Which of 14 crystals of space group R3 that contain oxygen has a band gap of 5.32 eV, within 0.10 eV? The band gap is calculated with HSE03 in VASP 6.6.1, one candidate at a time. These calculations start from structures relaxed with PBEsol. We already know the mean atomic mass of all candidates. Here it is:

```
candidate	mean atomic mass (u)
MgHfZnSnO6	48.3
HfZnCdSnO6	57.1
Sc3AlO6	25.8
AlGaIn2O6	42.2
Ca2VBO6	23.8
Na4IBr3O12	32.5
Y2ScAlO6	34.6
ScAl3O6	22.2
Na4I3BrO12	37.2
ScAlGa2O6	30.7
Mg2HfSnO6	44.2
ScAlIn2O6	39.8
LaFeSb2O6	53.4
ScGa3O6	35.0
```

Past calculations on crystals of space group R3 that contain oxygen point to a trend. A higher mean atomic mass mostly comes with a smaller band gap. This guides the choice of candidates.

We start with ScAl3O6. The calculation gives 6.88 eV.

This is above the target. A candidate with a higher mean atomic mass should help, and ScGa3O6 has one, at 35.0 u. Its result is 4.75 eV.

By a linear estimate, the target sits at a mean atomic mass of about 31.6 u. The best match left is Na4IBr3O12, whose mean atomic mass is 32.5 u. The calculation gives 5.39 eV.

The result falls within the tolerance. This is the crystal the search set out to find.